Crystals of the Cu3Au type: screening by Fermi velocity

Target: a Fermi velocity of 5.0 ×10⁵ m/s ± 0.2 ×10⁵ m/s, sought among 12 crystals of the Cu3Au type. Each candidate is a separate LDA+SOC calculation in Elk. Structures were taken as relaxed with PBEsol prior to the calculations reported here. Each candidate's mean atomic mass, known in advance, is as follows.

| candidate | mean atomic mass (u) |
|---|---|
| LuTl3 | 197 |
| Ni3Ge | 62 |
| TaIr3 | 189 |
| MnZn3 | 63 |
| Ni3Sn | 74 |
| ZrIr3 | 167 |
| YTl3 | 176 |
| NbIr3 | 167 |
| TiZn3 | 61 |
| LaTl3 | 188 |
| NbZn3 | 72 |
| LaPd3 | 115 |

Earlier results for crystals of the Cu3Au type show that those with a higher mean atomic mass mostly have a higher Fermi velocity, and this guided the choice of candidates.

Starting with TaIr3, the calculated Fermi velocity is 5.8 ×10⁵ m/s. To bring the value down, a candidate with a lower mean atomic mass is needed. ZrIr3, whose mean atomic mass is 167 u, gives 5.0 ×10⁵ m/s. That matches 5.0 ×10⁵ m/s closely enough, so the search stops after two runs.